To find out at which pressure the minimum direct gap of Li2O (antifluorite) equals 5.527 eV within 0.050 eV, a series of PBEsol runs was made in Quantum ESPRESSO 7.5. Runs exist for 0, 3, 6 and 9 GPa and for no other settings.

A first calculation at 0 GPa comes out at 5.389 eV.

At the end of the range, the first run gave a value that is too low. That leaves settings on one side only. Next is 3 GPa, which gives 5.646 eV. The search ends without a match. The target of 5.527 eV falls between the results for 0 GPa and 3 GPa, two neighbouring settings, and neither comes close enough. The nearest is 3 GPa at 5.646 eV, and a linear estimate puts the target at about 1.6 GPa.